Calculations with PBEsol+DMFT in w2dynamics are used to search 11 crystals that contain molybdenum for one with a maximum instantaneous d-shell moment of 1.862 μB, within 0.020 μB. Only one candidate is calculated at a time. The crystal structures had been relaxed with r2SCAN+rVV10 before these calculations were made. DMFT describes the paramagnet at 600 K. Earlier calculations provide the maximum lasting d-shell moment for every candidate, as given in the following table.

```
candidate            max. lasting moment of a d shell (μB)
MoS2 (R3m)                                           0.055
TiMoTe2S2 (P-6m2)                                    0.214
MoSnS4 (P2/m)                                        0.441
TiMoSe2S2 (P3m1)                                     0.056
MoSe2 (CdI2 type)                                    0.126
Mo2Te2SeS (P3m1)                                     0.092
CoMoTeO6 (P2_12_12)                                  2.876
ZrMoTe2S2 (P-6m2)                                    0.086
TiMoTe2S2 (P3m1)                                     0.174
TiMoTe4 (P-6m2)                                      0.100
Pt2MoTe3Se3 (P3m1)                                   1.002
```

For crystals that contain molybdenum, earlier results indicate that the maximum instantaneous d-shell moment is mostly larger where the maximum lasting d-shell moment is larger. This trend is used in choosing the next candidate.

The search is begun with Mo2Te2SeS, for which 1.766 μB is obtained.

As the result is too low, TiMoTe2S2 (P-6m2) is taken next, its maximum lasting d-shell moment of 0.214 μB being larger. The calculation gives 1.753 μB.

The rule of thumb is not followed by TiMoTe2S2 (P-6m2), whose result lies further from the target. Factors other than the maximum lasting d-shell moment must therefore play a part, and the search is continued. Since the result falls short of the target, the next candidate should have a larger maximum lasting d-shell moment. Pt2MoTe3Se3 is chosen (1.002 μB), and 2.124 μB is obtained.

If the last two results are joined by a straight line, the target corresponds to a maximum lasting d-shell moment of roughly 0.446 μB. Among those not yet calculated, MoSnS4 (0.441 μB) is nearest, and the result is 1.869 μB.

This result is within the tolerance of the target, so the search among the crystals is complete.